### Screening crystals of four elements by maximum zone-centre phonon frequency without LO shift

Among 12 crystals of four elements, we look for one with a maximum zone-centre phonon frequency without LO shift of 554 cm⁻¹ within 20 cm⁻¹, calculating the maximum zone-centre phonon frequency without LO shift with SevenNet-0+D3(BJ) in SevenNet 0.13.0 for one candidate at a time. The following table shows the mean nearest-neighbour distance of each candidate, taken from earlier calculations.

| candidate | structure | mean nearest-neighbour distance (Å) |
|---|---|---|
| La4GaAgO8 | C2/m | 2.1254 |
| Ba2NbBiO6 | Amm2 | 2.1520 |
| Ga3InTe2Se2 | P3m1 | 2.5641 |
| NbSbN2Cl2 | R3m | 2.3232 |
| NaCeTi2O6 | Fm-3m | 2.0933 |
| AuBiAsCl | R3m | 2.5907 |
| SrHf2PbO6 | Imm2 | 2.1737 |
| KScHf2O6 | Amm2 | 2.0972 |
| TaNbGa2O8 | P2 | 1.9367 |
| InCdAsTe | R3m | 2.6826 |
| HfSnSe2S2 | P2/m | 2.5921 |
| LaLuY2O6 | P3m1 | 2.2946 |

For crystals of four elements, earlier results link a larger mean nearest-neighbour distance to a mostly lower maximum zone-centre phonon frequency without LO shift, and the search relies on this link.

The search starts at TaNbGa2O8, whose maximum zone-centre phonon frequency without LO shift is 787 cm⁻¹. This is too high, so we turn to a crystal with a larger mean nearest-neighbour distance: SrHf2PbO6, with 2.1737 Å, which gives 795 cm⁻¹. For SrHf2PbO6, the result departs from the target despite the rule of thumb. The mean nearest-neighbour distance alone does not determine the outcome. Since the result is too high, the next candidate has a larger mean nearest-neighbour distance. We choose NbSbN2Cl2 (2.3232 Å) and obtain 542 cm⁻¹. The value lies within the tolerance, so this is the crystal in question and no further candidates need checking.